### Pressure required for a given lattice parameter c in SnPb4Se2S3 (I4/mmm)

Calculations with r2SCAN in VASP locate the pressure that brings the lattice parameter c of SnPb4Se2S3 (I4/mmm) to 29.886 Å, within 0.030 Å. Values exist only at 0, 1, 2 and 4 GPa, with no intermediate settings.

Initially, at 0 GPa, the value is 30.133 Å.

With the current value too high, the search moves to 2 GPa, because pressure usually shortens the lattice parameters. This setting gives 29.792 Å.

A straight line through the last two runs reaches the target at about 1.4 GPa, and the nearest available setting, 1 GPa, gives 29.955 Å.

The target of 29.886 Å lies between the results for the adjacent settings 1 GPa and 2 GPa, neither of which is within the tolerance. The search therefore ends without a match. The nearest result, 29.955 Å, belongs to 1 GPa, and linear interpolation places the target at about 1.4 GPa.

All runs are summarized below in the order in which they were carried out.

```
pressure (GPa)   c (Å)
0               30.133
2               29.792
1               29.955
```